# Search over biaxial strain in the (110) plane for a target minimum direct gap in MgO (rock salt)

The aim here is to find the biaxial strain in the (110) plane at which the minimum direct gap of MgO (rock salt) reaches 6.341 eV within 0.020 eV, using HSE06@PBE calculations in GPAW 26.7.0. Each structure entered these calculations after a prior relaxation with PBEsol. Runs are available at -0.8, 0, +0.8 and +1.6 % and at no other settings, which means the setting in question can only be one of these.

A first calculation at 0 % yields 6.516 eV. Being too high, this value calls for a second run to settle the direction, made at +0.8 % and giving 6.345 eV. This lies within the tolerance, so the search ends here after two runs.